Search among crystals of three elements for a given minimum direct gap

A search is made among 11 crystals of three elements for a minimum direct gap of 3.089 eV, within 0.090 eV. One candidate at a time is calculated, with PBE in VASP.

Known formation energy of the candidates, from previous calculations:

```
candidate  structure  formation energy (eV/atom)
Zn3CdS4         Amm2                     −0.7397
TlSbO3           R-3                     −1.3003
Li3SbO4       Pmn2_1                     −1.8424
TaCuN2          R-3m                     −0.5486
Al6PN5            Cm                     −1.0978
K5AgS3         P-62m                     −0.8130
Zr3Si3N8         P-6                     −1.0912
SiAs2O7       P6_3/m                     −1.5255
Mg2SO         P4/mmm                     −1.7240
Ag3SI          Pm-3m                     −0.0798
AlBiO3           R3c                     −2.0834
```

Earlier results for crystals of three elements show that those with a higher formation energy mostly have a smaller minimum direct gap. This was used to guide the choice. A first calculation, for Zr3Si3N8, gives 2.123 eV. Below target, so the next candidate has a lower formation energy: Mg2SO at −1.7240 eV/atom, giving 3.051 eV. This crystal is the one sought, and the search ends.